# Search among crystals of four elements for a target formation energy

The question is which of 9 crystals of four elements has a formation energy of -2.497 eV/atom, within 0.080 eV/atom. The formation energy is calculated for one candidate at a time with PBEsol in VASP 6.6.1.

The volume per atom of each candidate, known from earlier calculations, is listed in the table below.

| candidate | volume per atom (Å³) |
|---|---|
| Zn3Bi2S2Cl8 (C2/m) | 23.44 |
| La3AgGeS7 (P6_3) | 22.33 |
| Li4ZnCdCl8 (F-43m) | 20.17 |
| AlGa3PN3 (Cm) | 13.15 |
| LiMgBO3 (C2/c) | 9.00 |
| Li4Cu4As3P (Amm2) | 14.55 |
| ScAlIn2O6 (R-3) | 11.21 |
| ZrHf2Ti2N5 (Imm2) | 10.69 |
| CsAlMo2O8 (P-3m1) | 17.92 |

Previous calculations on crystals of four elements mostly show a higher formation energy for those with a larger volume per atom. The search was guided accordingly. For CsAlMo2O8, the first candidate, a formation energy of -2.356 eV/atom is calculated. Since the value is too high, a smaller volume per atom is looked for. Li4Cu4As3P (14.55 Å³) is chosen and gives -0.400 eV/atom. The rule of thumb is not followed by Li4Cu4As3P, whose result lies further from the target. Other factors than the volume per atom must play a part, and the search is continued. With the result above the target, LiMgBO3 is calculated next, as its volume per atom of 9.00 Å³ is smaller. This yields -2.505 eV/atom. This crystal is therefore the one that was sought, and the search ends after three runs.